Which of the crystals of space group Imm2 that contain carbon has the Young's modulus we want

The task is to find, among 13 crystals of space group Imm2 that contain carbon, a crystal with a Young's modulus of 140.08 GPa, to within 8.00 GPa, calculating one candidate at a time with SevenNet-0 in SevenNet. From earlier calculations we already know the formation energy of each candidate, which is listed here:

| candidate | formation energy (eV/atom) |
|---|---|
| TaNbC2 | -0.21 |
| Si7C3 | 0.16 |
| Hf2Ti2NbC2N3 | -1.39 |
| SiC | 0.08 |
| Ti4WCN4 | -1.30 |
| Nb2CN | -0.55 |
| Ti4TaCN4 | -1.51 |
| Hf2Ti2NbC5 | -0.86 |
| Ti2Mo2CN | -0.79 |
| HfTi2CN2 | -1.54 |
| Hf2Ti2NbC4N | -1.05 |
| Hf2SiC | -0.43 |
| ZrHf2CN2 | -1.54 |

What guides the choice is a trend in earlier results for crystals of space group Imm2 that contain carbon: where the formation energy is higher, the Young's modulus is mostly lower.

We start with Hf2Ti2NbC2N3, and its Young's modulus comes out as 337.80 GPa.

The result is too high, so a crystal with a higher formation energy comes next: Si7C3, with a formation energy of 0.16 eV/atom. It gives 144.13 GPa.

That settles it: this crystal is the one we were looking for.